The question for this part of the work was at what pressure the volume per atom of In5SbP2N2 (R3m) comes to 22.15 Å³, within 0.06 Å³. We answered it with SevenNet-l3i5+D3(BJ) calculations in SevenNet. The set of settings we were able to run comprises 0, 1, 2, 3 and 4 GPa and nothing else.

The search opened with a run at 0 GPa, which gave 22.46 Å³. The value obtained so far was too high, and since pressure lowers the volume per atom, the search moved to 1 GPa, which gave 22.12 Å³. Since this is within the tolerance, the search was complete.